Target: a minimum direct gap of 4.66 eV (tolerance 0.01 eV) for RbCl (rock salt), to be reached by adjusting the thickness of a film with (001) faces. Method LDA, code GPAW. The crystal structures had been relaxed beforehand with PBEsol. The choice of setting is restricted to 6.5, 9.8, 13.1 and 16.4 Å.

Run 1, at 9.8 Å: 4.61 eV.

This is under the target. A second point is needed to see which way to move, so the next run is at 6.5 Å: 4.66 eV. That meets the target of 4.66 eV. Search complete.